Using PBE+D3(BJ) in the unnamed code, we searched for the share of Ge replaced by Sn at which GeSeS (P3m1) has a density of 5.15 g/cm³, within 0.02 g/cm³. Only 0, 33.3, 66.7 and 100 % are available as settings for the runs.

At 0 %, the result is 4.89 g/cm³.

The first run, at one end of the range of settings, gave a value below the target. All remaining settings lay on one side of it. We therefore ran 33.3 % next, which gave 5.00 g/cm³.

A straight line through the last two runs points to about 79 %. The run at 66.7 %, the nearest setting, gives 5.14 g/cm³.

This meets the target within the tolerance. The search required three runs.